Searching crystals that contain germanium for a target effective hole mass

We want to find, among 13 crystals that contain germanium, one with an effective hole mass of 0.40 mₑ give or take 0.03 mₑ. Each candidate is calculated in turn using VASP 6.6.1 with SCAN. The structures used here were relaxed beforehand with rev-vdW-DF2. For reference, the candidates and their minimum direct gaps from earlier calculations are:

| candidate | minimum direct gap (eV) |
|---|---|
| GeSnO2 (Pmc2_1) | 1.895 |
| ZnGeSn2O4 (Cm) | 1.404 |
| GaGe2BiS5 (P3m1) | 0.709 |
| GeSb2Te2Se2 (R3m) | 0.410 |
| Ge2BiSbTe5 (P3m1) | 0.314 |
| GeSnO2 (P2_1/m) | 2.131 |
| ScGe2SbTe5 (P3m1) | 0.373 |
| GeSnSe2 (Pmc2_1) | 1.099 |
| GeSnSe2 (Cmc2_1) | 0.354 |
| GeSnSe2 (P2_1/m) | 0.946 |
| GeSnO2 (Cmc2_1) | 2.421 |
| GeSnS2 (P2_1/m) | 1.114 |
| ScGe2SbSe5 (P3m1) | 0.754 |

For crystals that contain germanium, earlier calculations suggest that minimum direct gap and effective hole mass tend to rise together. The choice of the next candidate follows this trend.

1. Our first calculation is for GeSnSe2 (Pmc2_1), with a result of 0.36 mₑ.
2. The result is below the target. Next is GeSnS2, whose minimum direct gap is larger at 1.114 eV, and it comes out at 0.42 mₑ.

Since the value is within the tolerance, this is the crystal the search was meant to find.